This search looks for the pressure that gives B2PN (Cmm2) a lattice parameter c of 5.0076 Å, with a tolerance of 0.0020 Å. All runs use PBE+D3(BJ) in Quantum ESPRESSO. Runs are available only at 0, 1.5, 3, 4.5 and 6 GPa.

The first run, at 0 GPa, gives 5.0300 Å. It is known that pressure usually shortens the lattice parameters. The value so far being too high, 3 GPa was chosen next and gave 5.0065 Å. The target of 5.0076 Å is met within the tolerance, and the search is complete.